Which of 13 crystals of space group P-4m2 has a lattice thermal conductivity at 300 K of 56.8 W/(m K), within 3.0 W/(m K)? We calculate the lattice thermal conductivity at 300 K for one candidate at a time with PET-OMAD-S in UPET. The table below lists the known mean atomic mass for every candidate.

<table>
<tr><th>candidate</th><th>mean atomic mass (u)</th></tr>
<tr><td>GaInAs2</td><td>84</td></tr>
<tr><td>MgCdS2</td><td>50</td></tr>
<tr><td>InCuSe2</td><td>84</td></tr>
<tr><td>Al3InSb2As2</td><td>74</td></tr>
<tr><td>Al3InAs2P2</td><td>51</td></tr>
<tr><td>AlBAs2</td><td>47</td></tr>
<tr><td>ScAlN2</td><td>25</td></tr>
<tr><td>InCuTe2</td><td>108</td></tr>
<tr><td>AlBN2</td><td>16</td></tr>
<tr><td>InAlSb2</td><td>96</td></tr>
<tr><td>ScInN2</td><td>47</td></tr>
<tr><td>MgZnTe2</td><td>86</td></tr>
<tr><td>MgBeSe2</td><td>48</td></tr>
</table>

The search draws on earlier results for crystals of space group P-4m2, which show that a higher mean atomic mass mostly comes with a lower lattice thermal conductivity at 300 K. A calculation on ScAlN2 opens the search and returns 94.9 W/(m K). Too high, so we turn to Al3InAs2P2, whose mean atomic mass of 51 u is higher. It gives 14.9 W/(m K). Since the value is too low, the next choice is ScInN2, with a lower mean atomic mass of 47 u. The calculation returns 56.1 W/(m K). With this result, the crystal matches the target, and the search finishes.